For TaNbO5 (Pm), the aim was to find the biaxial strain in the (001) plane at which the minimum direct gap reaches 2.431 eV, to within 0.020 eV. The calculations were made with r2SCAN in GPAW. The calculations can only be carried out at 0, +0.8, +1.6 and +2.4 %, so the answer is limited to these settings.

The starting point was +0.8 %, where the result was 2.659 eV. Since the value was too high and the direction was not yet known, I made a second run at +2.4 %, obtaining 2.429 eV. As this is within the tolerance, no further runs were needed. The search took two runs in total.